**Locating the biaxial strain in the (0001) plane at which NbP (WC type) attains a given mean nearest-neighbour distance**

Calculations with PET-MAD-S 1.6 in UPET are used to locate the biaxial strain in the (0001) plane at which the mean nearest-neighbour distance of NbP (WC type) reaches 2.5498 Å to within 0.0010 Å. Runs are limited to -1.5, -0.75, 0, +0.75 and +1.5 %, and no intermediate settings are available.

At 0 %, the starting point, the result is 2.5449 Å. Physically, stretching a crystal usually moves its atoms apart. As the value so far is too low, the next run was made with +1.5 %, which yields 2.5554 Å. From the last two runs, a linear estimate puts the target at roughly +0.70 %. The run at +0.75 %, the nearest available setting, gives 2.5501 Å. This agrees with the target of 2.5498 Å within the tolerance, and the search ends after three runs.